This section records a search among 13 crystals of three elements for one with an effective electron mass of 0.328 mₑ, with a tolerance of 0.030 mₑ. Candidates are calculated one after another with PBE using VASP 6.6.1. For each candidate, the band gap is already known from previous calculations and is tabulated below.

```
candidate          band gap (eV)
Li2CdCl4 (spinel)           3.57
BaSrO2 (R-3m)               2.59
Cs2BrCl (C2/m)              4.42
Si3Pb2C5 (C2)               1.66
Lu2Se2S (P-6m2)             1.04
LiGaC (P6_3/mmc)            1.09
HfGeO4 (Pmmm)               1.00
LiClO4 (Cmcm)               5.74
Y2GeS4 (I-4m2)              1.22
Al5P4N (Imm2)               0.61
HfSnO4 (I-4)                3.66
Pb3SeS2 (I4/mmm)            0.44
Ga3BAs4 (P-43m)             0.53
```

Previous work on crystals of three elements shows that a larger band gap usually goes with a larger effective electron mass. Within crystals of three elements, this serves as a guide when choosing which candidate to calculate.

The first candidate is BaSrO2, with an effective electron mass of 0.509 mₑ. Too high, so the search moves to a smaller band gap. Si3Pb2C5, at 1.66 eV, yields 0.314 mₑ. This is the crystal sought, as its value is close enough to 0.328 mₑ.